The transverse strain of Mn2FeCo (P4/mmm) depends on the strain along [001] under uniaxial stress. We look for the setting that gives 0.42 %, within 0.08 %. Each run uses PBEsol in VASP. The runs exist for -2, -1, +1 and +2 %, and for no other settings.

We start at +1 %. The result is -0.39 %. Here a crystal that is stretched in one direction usually shrinks across it. Our result is too low, so -2 % is the sensible next step. It yields 0.75 %. The linear estimate from the last two runs is about -1.1 %. The nearest setting we can use is -1 %. The result is 0.38 %. We are within the tolerance now, and the search stops after three runs.

For reference, the table collects all runs in order.

```json
[
  {"strain (%)": 1, "transverse strain (%)": -0.39},
  {"strain (%)": -2, "transverse strain (%)": 0.75},
  {"strain (%)": -1, "transverse strain (%)": 0.38}
]
```